Using SevenNet-l3i5+D3(BJ) in SevenNet, we look for the pressure at which Sr2TiBr2N2 (I4/mmm) reaches a volume per atom of 18.2 Å³, allowing a deviation of 0.2 Å³. Runs exist for 0, 5, 10, 15 and 20 GPa and for no other settings, so the question has to be answered on this grid.

We start at 0 GPa and obtain 19.6 Å³.

As pressure lowers the volume per atom, and the present value is too high, the search moves towards 10 GPa. With this setting we obtain 17.3 Å³.

Drawing a straight line through the last two results, we expect the target near 6.1 GPa. We run the closest available setting, 5 GPa, and obtain 18.1 Å³.

Since this lies within the tolerance, no further runs are needed. In total the search took three runs.